## Finding the pressure that gives FeRuSb2O6 (C2/m) a target density

We want the density of FeRuSb2O6 (C2/m) to come to 7.1 g/cm³, give or take 0.1 g/cm³, and we look for the pressure that does this. Each run is a PBE calculation in VASP. We can only run the calculation at the following settings: 0, 5, 10 and 20 GPa.

The first run, at 0 GPa, gives 6.4 g/cm³.

So far the result is too low. We know that pressure raises the density, and this tells us which side to move to. The next setting is 10 GPa, and it gives 7.1 g/cm³.

With this, we are within the tolerance of the target, and no further runs are needed.